## Finding the pressure that gives SrZrO3 (P4mm) the wanted band gap

For SrZrO3 (P4mm), we search for the pressure that gives a band gap of 6.03 eV, within 0.01 eV. Each run uses PBE0@PBE in GPAW. All structures come from a prior relaxation with PBE. We pick the answer from 0, 3, 6 and 9 GPa, because those are the only settings we can run.

Our first run uses 6 GPa and returns 6.01 eV.

This is too low, and one run does not show which way to go, so we try 3 GPa next. It gives 5.98 eV.

From the last two runs, a linear estimate gives about 8.0 GPa. The nearest setting we can use is 9 GPa, and it gives 6.04 eV.

With this result inside the tolerance, the search is complete.